The target is a maximum zone-centre phonon frequency without LO shift of 521.8 cm⁻¹ (within 1.0 cm⁻¹) for Sr2MnO3 (Immm). Calculations with PBEsol in the unnamed plane-wave code locate the required strain along [010] under uniaxial stress. Runs are available at -1, -0.5, 0, +0.5 and +1 % and at no intermediate values.

Starting from 0 %, the result is 538.3 cm⁻¹. Above target after one run, the search continues at +0.5 %, with a result of 521.8 cm⁻¹. Since this matches the target of 521.8 cm⁻¹ within the tolerance, no further runs are needed.